### Solution: choosing one of the crystals of space group R3m by its transverse speed of sound

Question: which of these 12 crystals of space group R3m reaches a transverse speed of sound of 2.01 km/s, within 0.09 km/s? I answer it by calculating candidates one by one with SevenNet-l3i5 in SevenNet.

Earlier calculations give the volume per atom of each candidate, as listed below.

| candidate | volume per atom (Å³) |
|---|---|
| Ti2SiN | 12.51 |
| GaBSbAs | 20.76 |
| Al4GaSb3P2 | 25.90 |
| Co2NiIrSi8 | 13.56 |
| Mg3Zn4O7 | 12.35 |
| TiVSiC | 12.16 |
| Zn2Hg2TeSe2S | 27.58 |
| GaIn3As2N2 | 20.63 |
| Ga5AsP4 | 21.35 |
| ZnSnAs2 | 26.33 |
| Cs2HfI3Br3 | 43.82 |
| AlGa4AsP4 | 21.31 |

Earlier results for crystals of space group R3m show that those with a larger volume per atom mostly have a lower transverse speed of sound. I use this to choose the next candidate.

For Cs2HfI3Br3, my first candidate, I obtain 0.85 km/s.

Since that falls short, I pick Zn2Hg2TeSe2S, with the smaller volume per atom of 27.58 Å³. Its result is 1.55 km/s.

I draw a straight line through the last two results. It meets the target at a volume per atom near 16.91 Å³, so I take Co2NiIrSi8, with 13.56 Å³, and get 2.02 km/s.

This is the crystal I was looking for, found after three runs.